The aim is to find which of 8 crystals of space group P-3m1 has a transverse speed of sound of 2.234 km/s, to within 0.060 km/s. The transverse speed of sound is calculated for one candidate at a time with PBEsol in VASP 6.6.1.

The candidates and their mean nearest-neighbour distance, as obtained in earlier calculations, are tabulated below.

| candidate | mean nearest-neighbour distance (Å) |
|---|---|
| Sc2O3 | 2.097 |
| Y3AgIr2 | 2.954 |
| RhRu | 2.611 |
| BaCd2As2 | 2.843 |
| Zr3CN2 | 2.284 |
| MgPb2S3 | 2.795 |
| Hf2PC | 2.390 |
| BaCd2P2 | 2.756 |

For crystals of space group P-3m1, previous results indicate that the transverse speed of sound is mostly lower where the mean nearest-neighbour distance is larger, and the search makes use of this.

First to be calculated is RhRu, with a transverse speed of sound of 3.496 km/s.

This is too high, so a crystal with a larger mean nearest-neighbour distance comes next: Y3AgIr2, whose mean nearest-neighbour distance is 2.954 Å. It gives 2.088 km/s.

Linear estimate from the last two results: mean nearest-neighbour distance about 2.918 Å. Closest remaining candidate: BaCd2As2, at 2.843 Å. Result: 2.120 km/s.

The result lies below the target. The next choice, MgPb2S3, has a smaller mean nearest-neighbour distance of 2.795 Å and gives 2.250 km/s.

With this the search is complete after four runs: this is the crystal required.